**Finding the biaxial strain in the (001) plane at which BaZrSb6 (C2/m) reaches a given density**

At what biaxial strain in the (001) plane does the density of BaZrSb6 (C2/m) reach 6.274 g/cm³, within 0.010 g/cm³? To be settled by PBE calculations in VASP. We are restricted to -2.4, -1.2, 0, +1.2 and +2.4 %. Any other setting cannot be run.

Run 1, at 0 %, gives 6.153 g/cm³. As the value is too low and stretching a crystal usually lowers its density, the search moves to -2.4 %. This gives 6.279 g/cm³. This is close enough to 6.274 g/cm³, so the search ends here, after two runs. Interpolated between runs: 6.274 g/cm³ exactly at roughly -2.30 %.